We want to find the biaxial strain in the (001) plane at which Ga4Sb2AsP (Cm) has a density of 4.985 g/cm³, within 0.010 g/cm³. To find it, we use calculations with PW91, carried out in VASP. Calculations are available only at the following settings: -1.6, -0.8, 0, +0.8 and +1.6 %.

A first run at 0 % yields 5.040 g/cm³.

The value so far is too high. Since stretching a crystal usually lowers its density, the next setting should lie on the side this indicates, so we try +0.8 %. It gives 4.987 g/cm³.

At +0.8 % we obtain 4.987 g/cm³, which meets the target. In total the search needed two runs.